Out of 9 crystals of four elements, which one has a density of 6.62 g/cm³ within 0.10 g/cm³? Candidates are calculated one at a time with CHGNet 0.3.0 in the chgnet package to answer this. The mean atomic mass is already known for every candidate and is listed below.

<table>
<tr><th>candidate</th><th>structure</th><th>mean atomic mass (u)</th></tr>
<tr><td>Sr3ZnIrO6</td><td>R-3c</td><td>56.0</td></tr>
<tr><td>Sc2FeRuO6</td><td>R3</td><td>34.3</td></tr>
<tr><td>SrZrAl2O6</td><td>Imm2</td><td>32.9</td></tr>
<tr><td>Si2Ge3SnN8</td><td>Pm</td><td>36.1</td></tr>
<tr><td>NaLiICl</td><td>R3m</td><td>48.1</td></tr>
<tr><td>Ba3Ti2PbO9</td><td>Amm2</td><td>57.3</td></tr>
<tr><td>B5As2P2N</td><td>R3m</td><td>28.0</td></tr>
<tr><td>Sc2AlIn2N5</td><td>C2/m</td><td>41.7</td></tr>
<tr><td>SrMnInO4</td><td>I4mm</td><td>45.9</td></tr>
</table>

Earlier results for crystals of four elements show that those with a higher mean atomic mass mostly have a higher density, which helps guide the choice of the next candidate.

The first candidate is SrZrAl2O6, and its density comes out at 5.12 g/cm³. The result is too low, so a crystal whose mean atomic mass is higher comes next. That is SrMnInO4 (45.9 u), which gives 5.84 g/cm³. That is too low, so the next candidate should have a mean atomic mass that is higher: Sr3ZnIrO6, with 56.0 u. It gives 6.65 g/cm³. This is the one we were after, which ends the search after three runs.